**The density of crystals that contain tin: selecting a candidate with a desired value**

The aim here is to identify, among 13 crystals that contain tin, a crystal whose density equals 3.6 g/cm³ within 0.2 g/cm³. Candidates are calculated one after another with PBE in VASP.

Known values of the mean atomic mass for all candidates are collected in the table below.

| candidate | structure | mean atomic mass (u) |
|---|---|---|
| Zn2SnPCl3 | P4/mmm | 55 |
| HfTi2SnO8 | Imm2 | 43 |
| SiSnS4 | P2 | 46 |
| Cd3Pt2Sn | R3m | 141 |
| CaLi4HgSn2 | R-3m | 63 |
| Si3Sn | R-3m | 51 |
| TiSnO4 | P-4m2 | 38 |
| Cr3SnO8 | Pmmm | 34 |
| NiSnAs2 | R3m | 82 |
| BaHf2SnO6 | P4/mmm | 71 |
| CuSn | P4/mmm | 91 |
| KAgSnF6 | F-43m | 42 |
| TiMoSnTe6 | Cm | 114 |

In earlier results for crystals that contain tin, the mean atomic mass and the density mostly rise together, those with a higher mean atomic mass having a higher density. This serves as a guide to the choice.

The first calculation, for NiSnAs2, gives a density of 5.8 g/cm³.

Being too high, this value points to a crystal with a lower mean atomic mass. SiSnS4, with 46 u, is calculated next and gives 3.0 g/cm³.

A straight line through the last two results places the target at a mean atomic mass of about 54 u. Of the remaining candidates, Zn2SnPCl3 comes closest, with 55 u, and gives 4.1 g/cm³.

Drawing a straight line through the two most recent results, the target corresponds to a mean atomic mass of approximately 51 u. The closest remaining candidate is Si3Sn, at 51 u, which gives 3.5 g/cm³.

This identifies the crystal sought, and the search concludes after four runs.